# Crystals that contain arsenic with a specified shear modulus

Among 14 crystals that contain arsenic, a crystal is sought whose shear modulus is 13.0 GPa ± 3.0 GPa. Candidates are calculated one by one with PET-OMAD-S in UPET 0.3.1.

Values of mean nearest-neighbour distance for the candidates, from earlier calculations:

```
candidate,structure,mean nearest-neighbour distance (Å)
Al4AsP3,Pm,2.337
Ca6As2Br3Cl3,P-4m2,2.848
Al3AsP2,Imm2,2.381
Ca6As2Br3Cl3,Pmmm,2.864
GaB5As3N3,Cm,1.722
Al3AsN2,I-4m2,2.018
Al3Ga3AsN5,Cm,1.948
TiCdAs2,R3m,2.475
Al4Ga3As2P5,R3m,2.378
Al4AsPS3,P-6m2,2.423
Li2PbAsP,P4mm,2.591
AlGa2AsP2,Imm2,2.371
TaNb2VAs2P2,Pmm2,2.490
Al3Ga2InAs4P2,P1,2.418
```

Among crystals that contain arsenic, a larger mean nearest-neighbour distance has in earlier results mostly gone with a lower shear modulus. The choice of candidates follows this rule.

1. Run 1: Al3AsN2, 53.5 GPa.
2. The result exceeds the target. The next candidate has a larger mean nearest-neighbour distance: TiCdAs2 (2.475 Å), giving 12.2 GPa.

The tolerance is met, and this crystal is the one looked for. The search took two runs.